For CdPb4Te5 (C2/m), the pressure is varied until the lattice parameter a equals 14.75 Å within 0.03 Å. Each run is a PET-OMat-S calculation in UPET. The accessible settings are limited to 0, 1.5, 3, 4.5 and 6 GPa.

A first calculation at 0 GPa returns 15.21 Å. Pressure usually shortens the lattice parameters. With the value too high, this points to 3 GPa as the next setting. Result: 14.88 Å. Drawing a straight line through the last two points puts the target near 4.2 GPa. The run at 4.5 GPa, the closest available setting, gives 14.76 Å. This is within tolerance of the target, and the search ends.

All runs described above are listed below in the order in which they were made.

| pressure (GPa) | a (Å) |
|---|---|
| 0 | 15.21 |
| 3 | 14.88 |
| 4.5 | 14.76 |